For MgSe (zinc blende), I want to know at which share of Se replaced by S the volume per atom equals 24.3 Å³ to within 0.2 Å³. I run VASP with r2SCAN at a series of settings to find out. Runs are possible only at 0, 25, 50 and 100 %, so the answer has to come from these settings.

My first calculation was at 0 %. The result is 26.2 Å³. Since the first value, taken at one end of the available settings, was too high, the remaining candidates all lie on a single side. Next comes 50 %, and it gives 24.3 Å³. With that, the target of 24.3 Å³ is met within the tolerance, after two runs in total.